Which of 12 crystals of 5 elements has a minimum direct gap of 1.579 eV, within 0.100 eV? To answer this, the minimum direct gap was calculated one candidate at a time using PBEsol in the unnamed code.

The table below gives the volume per atom for each candidate, taken from earlier calculations.

\begin{tabular}{lrr}
\hline
candidate & structure & volume per atom (Å³) \\
\hline
BaSrZrTiO6 & Pmmm & 13.2 \\
BaInBO3F2 & P-62c & 13.1 \\
TiSiGeSnO8 & Imm2 & 9.9 \\
ScAlGa4In2S12 & P1 & 20.3 \\
Ba3SrZr2Hf2O12 & I4mm & 14.4 \\
Sr2CaGa3Ge3H3 & R3 & 18.0 \\
Ba3SrZr2Sn2O12 & I4mm & 14.2 \\
Li4Cd2SiGeO8 & Pm & 11.3 \\
YBiSbBrO4 & I4/mmm & 16.4 \\
ZnGa2CdCu2S6 & P1 & 19.4 \\
Zr4Hf2Ni3Pt3Ge6 & P-4m2 & 17.8 \\
Ca3LiMgB3N6 & R-3m & 11.8 \\
\hline
\end{tabular}

The choice of candidates was guided by earlier results for crystals of 5 elements, which show that those with a larger volume per atom mostly have a smaller minimum direct gap.

Starting with BaInBO3F2, the minimum direct gap comes out as 4.156 eV. The result is too high, which points to a larger volume per atom. The next candidate is therefore ScAlGa4In2S12, with a volume per atom of 20.3 Å³, and it gives 1.192 eV. A linear estimate from the last two results places the target near a volume per atom of 19.4 Å³. Among the candidates left, ZnGa2CdCu2S6 is closest at 19.4 Å³, and its result is 0.452 eV. Against the rule of thumb, ZnGa2CdCu2S6 moved the result further from the target, which shows that the volume per atom alone does not decide the outcome, and the search goes on. Because the last result is too low, YBiSbBrO4 was taken next, as its volume per atom of 16.4 Å³ is smaller, and the calculation gives 1.534 eV. As this falls within the allowed deviation from 1.579 eV, this crystal is the one that was sought, and the search stopped here.